The target was a Drude plasma energy of 4.981 eV, within 0.020 eV, for PtTe2 (CdI2 type), to be reached by choosing the pressure. The calculations were done with PBE+D3(BJ) in VASP 6.6.1. The settings open to the runs were limited to 0, 1.5, 3 and 4.5 GPa.

The starting point was 1.5 GPa, where the value came out as 5.170 eV. Since the result was too high and a single run did not show the direction, 4.5 GPa was tried next. The value there was 5.409 eV.

A straight line through the last two runs reached the target at about -0.9 GPa. The nearest available setting was 0 GPa, which gave 4.987 eV. This met the target within the tolerance. In all, three runs were made.

The table below gives the full list of runs described above, ordered as they were made.

| pressure (GPa) | Drude plasma energy (eV) |
|---|---|
| 1.5 | 5.170 |
| 4.5 | 5.409 |
| 0 | 4.987 |